Task: find the biaxial strain in the (001) plane at which Al4GaSbP4 (Cm) has a mean nearest-neighbour distance of 2.3810 Å ± 0.0020 Å, using PET-OMAD-S in UPET. The available settings are -4.5, -3, -1.5 and 0 %, and no others.

A first calculation at 0 % yields 2.3926 Å. So far the result is too high, and stretching a crystal usually moves its atoms apart. The search therefore moves to -1.5 % and obtains 2.3797 Å. That meets the target 2.3810 Å within the tolerance. Search complete after two runs. Exactly 2.3810 Å would require about -1.35 %, by interpolation between the runs.